The task is to find a crystal with a density of states near the Fermi level of 0.27 states/eV per atom, within 0.02 states/eV per atom, among 11 crystals of space group Pmn2_1. Calculations run one by one with LDA in Quantum ESPRESSO. The input structures had been relaxed with PBEsol first.

Each candidate's mean atomic mass is known in advance:

| candidate | mean atomic mass (u) |
|---|---|
| CoSbS | 71 |
| CoPdGe2 | 78 |
| ScTaAl2 | 70 |
| NiIrSiGe | 88 |
| MnCoB2 | 34 |
| IrRuSiGe | 99 |
| CoPdB2 | 47 |
| FeCoB2 | 34 |
| CrCS | 32 |
| TiNiGe2 | 63 |
| PdIrSiGe | 100 |

Among crystals of space group Pmn2_1, a higher mean atomic mass mostly goes with a lower density of states near the Fermi level. This is known from earlier results. The search uses it to pick candidates.

Candidate 1 is CoPdGe2. The calculated density of states near the Fermi level is 0.39 states/eV per atom. Too high. So the next pick has a higher mean atomic mass. IrRuSiGe, with 99 u, gives 0.32 states/eV per atom. That is too high. Next comes a crystal with a higher mean atomic mass: PdIrSiGe, at 100 u. It gives 0.19 states/eV per atom. No crystal found. Expected mean atomic mass: between 99 u and 100 u, going by the results and the rule used to guide the search. No candidate left to try lies in that interval. Best result was IrRuSiGe, with 0.32 states/eV per atom.